Calculations with r2SCAN+D4 in VASP 6.6.1 are carried out on 8 films that contain selenium, one at a time, to find one with an ionisation energy of 6.03 eV, within 0.02 eV. All calculations were performed on structures that had been relaxed beforehand with PBE.

For all candidates, the band gap has already been calculated. The values are collected below.

| candidate | crystal structure | film | band gap (eV) |
|---|---|---|---|
| Cd2SeS(11-20) | P3m1 | 8.6 Å | 2.08 |
| LiGaSe2(11-20) | – | 8 Å, Se at the surface | 1.72 |
| HgCdSe2(11-20) | P3m1 | 6.6 Å | 1.63 |
| Li2Ga2TeSe3(11-20) | – | 8 Å, Te at the surface | 1.59 |
| Cd5Se2S3(11-20) | R-3m | 4.0 Å | 1.39 |
| CdSe(110) | zinc blende | 11.0 Å | 1.59 |
| Cd3Te2Se(010) | Imm2 | 20.6 Å | 1.28 |
| Zn4HgTeSe4(100) | Imm2 | 6.3 Å | 1.56 |

Among films that contain selenium, a larger band gap has mostly been found together with a higher ionisation energy in earlier results, and the search is directed accordingly. The search begins with Li2Ga2TeSe3(11-20). Its ionisation energy is calculated to be 5.94 eV. Being below the target, this result points to a crystal with a larger band gap. LiGaSe2(11-20), whose band gap is 1.72 eV, gives 6.04 eV. The value agrees with the target of 6.03 eV within the tolerance, so this crystal is the one being looked for.